The task in this exercise is to find the share of Sb replaced by As that brings the mean nearest-neighbour distance of SrZn2Sb2 (P-3m1) to 2.697 Å, to within 0.002 Å, using PW91 as implemented in SIESTA 5.4.2. Calculations are available only at the following settings: 0, 16.7, 66.7, 83.3 and 100 %.

A first calculation at 16.7 % returns 2.791 Å.

The value is too high, but one result does not show the direction. A second run at 0 % gives 2.874 Å.

The value moved away from the target. Going to the other side, to 83.3 %, yields 2.701 Å.

That step went the right way but not far enough, so the next run is at 100 %, further on. It gives 2.697 Å.

Since this result is within the tolerance of the target, no further run is needed.